This search varies the thickness of a film with (11-20) faces for BaSi2 (CdI2 type). The target surface energy is 0.528 J/m², within 0.004 J/m². Each run is a calculation with PET-OMAD-S in UPET 0.3.1. Calculations can be done at 4.1, 6.1, 8.2 and 10.2 Å and at no other setting.

First run at 8.2 Å. Result: 0.539 J/m². The result lies above the target. A second run at 6.1 Å is needed to find the direction. It gives 0.580 J/m².

The value moved away from the target. So the next run goes the other way, to 10.2 Å. It gives 0.529 J/m². This lies within the tolerance. The search is complete after three runs.